Question for this entry: at which biaxial strain in the (001) plane does the density of Ni4Pd3SiGe4 (I4mm) come to 8.65 g/cm³ (within 0.02 g/cm³)? I answer it with r2SCAN runs in VASP 6.6.1. I can only run the calculations at -1, 0, +1 and +2 %.

Starting at 0 %, I get 8.79 g/cm³. The current value is too high, and stretching a crystal usually lowers its density. That points me to +1 %, which came out at 8.69 g/cm³.

The last step went the right way but not far enough, so I went further, to +2 %. It gives 8.59 g/cm³. I found no setting that works. Between the adjacent settings +1 % and +2 % the result passes through 8.65 g/cm³, but neither run is within tolerance. The nearer one is +1 % at 8.69 g/cm³. Drawing a straight line between the two results, I would expect the target at roughly +1.4 %.